**Screening crystals that contain scandium for a target value of the density**

Among 15 crystals that contain scandium, one is sought whose density equals 6.09 g/cm³ within 0.20 g/cm³. The candidates are calculated one after the other with PBEsol in VASP. The candidates are listed below together with their known mean atomic mass.

```
candidate   structure  mean atomic mass (u)
MgSc3B8        P6/mmm                    20
Y2Sc2BN5          R3m                    35
Sc5AlN6          P2/m                    28
LaScAu2O4        C2/m                    80
YScAg2H8          I-4                    30
ScTaAl2        Pmn2_1                    70
Sc2AlFeO6       Fm-3m                    27
LaLuScAlO6         R3                    48
Sc3Zn2GaO8       R-3m                    33
Lu2ScAlO6      P4/mmm                    52
ScTaPb2O6       Fm-3m                    74
Sc3Al2GaN6       Pmm2                    29
Sc4CdPb         P-6m2                    83
Ca2ScBiO6         R-3                    43
Sc4AlIn3N8         Pm                    41
```

The choice is guided by earlier results for crystals that contain scandium: where the mean atomic mass is higher, the density is mostly higher as well. For Sc5AlN6, the first candidate, the calculation gives 4.32 g/cm³. As the value falls short of the target, the next candidate should have a higher mean atomic mass. This is Lu2ScAlO6, at 52 u, which gives 7.81 g/cm³. A straight line through the last two results puts the target at a mean atomic mass of about 40 u. Of the crystals left, Sc4AlIn3N8 comes nearest, with 41 u. It gives 6.05 g/cm³. The result matches the target of 6.09 g/cm³ within the tolerance, so this crystal is the one looked for, found after three runs.